# Which of the crystals that contain vanadium has the volume per atom we want

I used r2SCAN+D3(BJ) in the unnamed plane-wave code to find which of 12 crystals that contain vanadium reaches a volume per atom of 18.84 Å³. The tolerance was 0.50 Å³, and each run covered one candidate.

Below is the mean atomic mass of each candidate, known before the search.

```
candidate  structure  mean atomic mass (u)
YVO4          I4_1/a                 33.97
Li2VO2F         C2/m                 19.30
YV3O6             R3                 33.77
VAgO3          Fd-3m                 41.36
VMo3Te5S3         Pm                 89.41
V3GeS8          Immm                 40.16
HfTiV2Si8         Cm                 46.08
V2Pd3S8        P-3m1                 52.12
TaVO5         Pmn2_1                 44.56
V2Ga          I4/mmm                 57.20
HfVSi4          Amm2                 56.96
V2O5            C2/c                 25.98
```

I went by a trend seen in earlier results for crystals that contain vanadium. Those with a higher mean atomic mass mostly have a larger volume per atom.

1. The search began with VAgO3. That gives 11.87 Å³.
2. This falls short. V2Ga has a higher mean atomic mass, 57.20 u, so I tried it next. It gives 13.44 Å³.
3. The result is below the target. I moved to a crystal with a higher mean atomic mass, VMo3Te5S3 with 89.41 u. It comes out at 22.41 Å³.

The short answer is that the search found nothing. In total it took three runs. Based on what we computed and on the search rule, the mean atomic mass we need lies between 57.20 u and 89.41 u. I went through the candidates we had not tried yet. None of them has a mean atomic mass in that range. The best we got was 22.41 Å³, for VMo3Te5S3.